The task is to pick from 14 crystals of space group Fd-3m the one whose transverse speed of sound comes within 0.080 km/s of 3.341 km/s. Calculations with SevenNet-0 in SevenNet are run for one candidate at a time.

Earlier calculations give the volume per atom of each candidate, as listed in the table below.

| candidate | volume per atom (Å³) |
|---|---|
| Os2Sb2O7 | 12.2 |
| TaNbC2 | 11.3 |
| Os2As2O7 | 11.8 |
| In2Os2O7 | 11.9 |
| Si2Sb2O7 | 10.8 |
| Zn3O4 | 11.2 |
| Lu2Hf2O7 | 12.7 |
| Lu2Zr2O7 | 13.0 |
| TiCrC2 | 9.2 |
| MgMnSe2 | 20.7 |
| Sn2Sb2O7 | 13.6 |
| Hf2Sb2O7 | 13.6 |
| Y2Si2O7 | 10.4 |
| Ti2Sb2O7 | 12.3 |

Earlier results for crystals of space group Fd-3m show that volume per atom and transverse speed of sound mostly move in opposite directions, so that a larger volume per atom tends to go with a smaller value of transverse speed of sound. We use this to guide the choice among the candidates. For Y2Si2O7, our first candidate, the result is 4.576 km/s. We are above the target and therefore move to a larger volume per atom. For Sn2Sb2O7, at 13.6 Å³, we find 3.146 km/s. The straight line through the two latest results meets the target at a volume per atom of about 13.2 Å³. Among the remaining crystals Lu2Zr2O7, with 13.0 Å³, is closest, and its result is 3.348 km/s. We have therefore found the crystal we were looking for, after three runs in total.